I wanted to find the biaxial strain in the (010) plane at which ScVGe4 (F222) has a density of 6.41 g/cm³ (tolerance 0.01 g/cm³), so I ran VASP with PBE at several settings. The settings available to me are -1, -0.5, 0, +0.5 and +1 %, and nothing in between.

I began with 0 %, which gave 6.46 g/cm³.

The value so far was too high. Since stretching a crystal usually lowers its density, I knew which side to go to, and the next run at +0.5 % gave 6.41 g/cm³. This is close enough to 6.41 g/cm³, and the search ended with that run.